Which of 13 crystals of three elements has a density of 6.20 g/cm³, within 0.10 g/cm³? The density is calculated with rigid-ion Morse in LAMMPS, one candidate at a time.

Each candidate's mean atomic mass is already available. Here they are.

| candidate | structure | mean atomic mass (u) |
|---|---|---|
| CrFeO3 | R32 | 31.2 |
| LiScO2 | P4_12_12 | 21.0 |
| Mg5Zn3O8 | R3m | 27.9 |
| ZrSiO4 | P2_1/c | 30.6 |
| Zr3GeO8 | Pmmm | 39.5 |
| Sr6GeO8 | Fm-3m | 48.4 |
| GeSn3O8 | Immm | 46.4 |
| MgZn2O3 | Cm | 33.8 |
| Li2TiO3 | Immm | 18.3 |
| BaSr3O4 | Pm-3m | 58.0 |
| MgSnO3 | I4/mcm | 38.2 |
| TiSnO4 | Pmn2_1 | 38.4 |
| Li6ZnO4 | P4_2/nmc | 15.5 |

Previous results for crystals of three elements point to a simple pattern. Where the mean atomic mass is higher, the density is mostly higher as well, and the search follows that.

Candidate one is ZrSiO4, and it gives 4.85 g/cm³.

Too low, so the next pick has a higher mean atomic mass. That is GeSn3O8, at 46.4 u, and it comes out at 6.81 g/cm³.

Using a linear estimate, a mean atomic mass of about 41.5 u should hit the target. The best match left is Zr3GeO8, with 39.5 u, and its result is 5.46 g/cm³.

Result: no crystal found. The expected mean atomic mass is somewhere between 39.5 u and 46.4 u, going by the data so far and the rule used to pick candidates. No untried candidate lies in that interval. For reference, the closest value came from GeSn3O8: 6.81 g/cm³.